## Tuning the volume per atom of SnSb (rock salt) by strain along [001] under uniaxial stress

At which strain along [001] under uniaxial stress does the volume per atom of SnSb (rock salt) equal 28.451 Å³, within 0.020 Å³? PBEsol calculations in VASP are used to answer this. Runs are available at -1, -0.5, 0, +0.5 and +1 % and at no intermediate or further settings.

At +0.5 %, the first calculation gives 28.343 Å³. So far the result is too low. From physics, stretching a crystal usually gives it more volume. Accordingly, +1 % was run next, and it gave 28.455 Å³. This is sufficiently close to the target of 28.451 Å³, so the search ends after two runs.